# Which of the crystals that contain sulfur reaches a given minimum direct gap

Using DD-RSH-CAM in VASP 6.6.1, we work through 9 crystals that contain sulfur, one at a time, in search of a minimum direct gap of 2.159 eV within 0.070 eV. A relaxation with r2SCAN provides the crystal structures used here.

The mean atomic mass of each candidate is already known and appears in the following table.

```
candidate,mean atomic mass (u)
AlGaCu2Se2S2 (C2),56
MgZn3SeS3 (P3m1),49
Na2CuPS4 (I-4),34
Al3CuAs2S2 (P-4m2),45
Cu2B2SeS3 (C2),40
Mg2SeS (R-3m),40
AgGaS2 (R3m),60
AgGaS2 (P3m1),60
AlGaAg2S4 (I-4),55
```

Earlier results establish a rule that holds for crystals that contain sulfur: as the mean atomic mass rises, the minimum direct gap mostly falls. This rule steers the search.

The search starts at Cu2B2SeS3, whose minimum direct gap is 2.932 eV.

To bring the result down, we take a crystal with a higher mean atomic mass, namely MgZn3SeS3 at 49 u. Its result is 3.537 eV.

Contrary to the rule of thumb, MgZn3SeS3 takes the result further from the target, which shows that the mean atomic mass is not all that counts. To bring the result down, we take a crystal with a higher mean atomic mass, namely AgGaS2 (R3m) at 60 u. Its result is 2.150 eV.

This crystal meets the target of 2.159 eV, and the search stops.